The question was at which biaxial strain in the (001) plane the strain normal to the plane of SiO2 (C222_1) reached −1.003 %, within 0.100 %. It was answered with Tersoff calculations in LAMMPS 22 Jul 2025. Runs were available for -2, -1, +1 and +2 %, and only for these.

Starting at −1 %, the calculation returned 0.887 %. The result up to this point was too high, and a crystal that is stretched in a plane usually gets thinner across it. The search accordingly moved to +1 %, where the value was −0.685 %. Moving in the same direction, the next run was at +2 %, which gave −1.305 %. Between the neighbouring settings +1 % and +2 %, the results bracketed the target of −1.003 %, yet neither lay within the tolerance. The nearer of the two was +2 %, at −1.305 %. Interpolating in a straight line gave about +1.5 % for the target.